Using PBE in VASP, we look for the pressure that brings the mean nearest-neighbour distance of Si3Ge4Sn2C (P3m1) to 2.3296 Å, with a tolerance of 0.0030 Å. The available settings are limited to 0, 2, 4 and 8 GPa.

At 0 GPa, the first calculation yields 2.3566 Å. Our current value is too high, and pressure usually brings the atoms closer together. The search therefore moves to 2 GPa, which gives 2.3373 Å. That moved toward the target without reaching it. The next run is further on, at 8 GPa, and gives 2.2915 Å. The target lies between the results at 2 GPa and 8 GPa, so we try 4 GPa, which lies between them. It gives 2.3204 Å. No setting reaches the target. The settings 2 GPa and 4 GPa are neighbours, and the target of 2.3296 Å lies between their results, but neither result is within the tolerance. The closer one is 2 GPa, with 2.3373 Å. A straight line between the two results would reach the target at about 2.9 GPa.